### Selecting a crystal from crystals that contain indium by its transverse speed of sound

This search looks among 13 crystals that contain indium for one whose transverse speed of sound is 3.31 km/s within 0.07 km/s, calculating candidates one by one with MACE-MPA-0 in MACE 0.3.16.

The candidates and their mean nearest-neighbour distances, known from earlier calculations, are listed below.

| candidate | mean nearest-neighbour distance (Å) |
|---|---|
| In2GeSnO7 (Cm) | 1.9072 |
| AlIn2P2N (P3m1) | 2.2986 |
| AlInO3 (P6_3/mmc) | 1.9541 |
| Al3GaIn2N6 (Cm) | 1.9477 |
| Al2InBAs4 (Cm) | 2.3328 |
| Al3In2As4P (Imm2) | 2.4762 |
| Al2Ga3InSb6 (P3m1) | 2.6976 |
| LuInN2 (P4/mmm) | 2.3528 |
| Al3GaIn4O12 (R3) | 1.9877 |
| ZnGaIn3CdO8 (R3m) | 2.0893 |
| InNi2 (C2/m) | 2.4976 |
| InB2As2P (P3m1) | 2.1090 |
| Sc2AlInN4 (P-4m2) | 2.0492 |

Among crystals that contain indium, a larger mean nearest-neighbour distance has mostly gone with a lower transverse speed of sound in earlier results, which helped direct the search.

1. The first candidate is InB2As2P, whose transverse speed of sound comes out as 2.38 km/s.
2. To raise the result, we choose a crystal with a smaller mean nearest-neighbour distance, Al3GaIn2N6 at 1.9477 Å, which gives 4.11 km/s.
3. From the last two results, a linear estimate suggests a mean nearest-neighbour distance of about 2.0223 Å. Among the remaining crystals, Sc2AlInN4 (2.0492 Å) lies nearest and gives 3.28 km/s.

Its value matches the target of 3.31 km/s within the tolerance, so this crystal is the one the search was looking for.